Looking for a mean nearest-neighbour distance of 3.01 Å within 0.04 Å among 13 crystals of space group P4/nmm, calculating one candidate at a time with PBE in VASP. Known mean atomic mass values for the candidates:

```
candidate  mean atomic mass (u)
SrRuN2                    54.18
VPdGe                     76.66
MnCuAs                    64.47
PrBrO                     78.94
RhIr                     147.56
SrAu2As2                 126.28
CaMnSi                    41.03
NaMnP                     36.30
NbCrN                     52.97
InBi                     161.90
BaCuSbF                   85.41
ScAgC2                    44.21
LiBeBi                    74.98
```

In earlier results for crystals of space group P4/nmm, those with a higher mean atomic mass mostly showed a larger mean nearest-neighbour distance. So we lean on the mean atomic mass when choosing. Starting with ScAgC2: 1.81 Å. Too low, so we chose InBi, with a higher mean atomic mass of 161.90 u. It gives 3.16 Å. Going by a linear estimate, the target sits at a mean atomic mass of about 148.82 u. We ran RhIr (147.56 u), the closest left, and got 2.72 Å. Stopping the search for now, with the target of 3.01 Å not reached. Based on the rule behind the search and the results in hand, the crystal would need a mean atomic mass in the range 147.56 u to 161.90 u, and none of the remaining candidates is in that range. The closest value came from InBi: 3.16 Å.